Goal for Al3B5N8 (Pmm2): find the pressure that gives a minimum direct gap of 3.59 eV, to within 0.01 eV. Runs are done in Quantum ESPRESSO 7.5 at the rev-vdW-DF2 level. Calculations are limited to 0, 1.5, 3 and 6 GPa.

First run at 0 GPa: 3.45 eV. With the first run at the end of the range and the result too low, the search can only go one way. 1.5 GPa comes next and gives 3.59 eV. That is within the tolerance of the target, so the search stops here.